Search over pressure for a chosen volume per atom of AlSb (R-3m)

At which pressure does the volume per atom of AlSb (R-3m) come to 20.360 Å³, within 0.080 Å³? The search answers this with LDA+SOC calculations in VASP 6.6.1. Calculations are available only at 0, 2, 4 and 6 GPa.

A first calculation at 0 GPa yields 22.076 Å³. A result that is too high calls for a change of setting. The change is chosen because pressure lowers the volume per atom. 4 GPa is taken next. It yields 20.877 Å³. A linear estimate from the last two runs puts the target near 5.7 GPa. The closest setting that can be used is 6 GPa. The run there gives 20.395 Å³. The tolerance is met. The search took three runs in total.